The question is at which strain along [0001] under uniaxial stress the uniaxial stress of TaCr3CN3 (P3m1) comes to 5.12 GPa, within 1.00 GPa. It is settled by PBEsol calculations run in the unnamed code. Calculations are available at -1.6, -0.8, +0.8 and +1.6 % and at no other settings.

A first calculation at -0.8 % yields -5.91 GPa. Next run: +0.8 %, chosen because the value is too low and more stretching needs more tensile stress. It gives 5.70 GPa. This is within the tolerance, so the search ends. An interpolation between runs puts exactly 5.12 GPa at about +0.720 %.